Target: a maximum zone-centre phonon frequency without LO shift of 563.7 cm⁻¹, within 2.0 cm⁻¹, for BaTiO3 (P4mm). Setting varied: strain along [001] under uniaxial stress. Method: MACE-MPA-0 in MACE. The accessible settings are limited to -1, -0.5, 0, +0.5 and +1 %.

Starting at 0 %, the value is 553.9 cm⁻¹. One run cannot show the direction for a value below the target. A run at -0.5 % is added and gives 546.1 cm⁻¹. Drawing a straight line through the last two points puts the target near +0.63 %. At +0.5 %, the nearest available setting, the value is 559.7 cm⁻¹. The linear estimate from the last two runs is about +0.79 %. The closest setting available is +1 %, which gives 568.5 cm⁻¹. The settings +0.5 % and +1 % are neighbours, and the target of 563.7 cm⁻¹ falls between their results. Neither is within tolerance. The best available is +0.5 %, with 559.7 cm⁻¹. Interpolation between the two suggests about +0.73 %.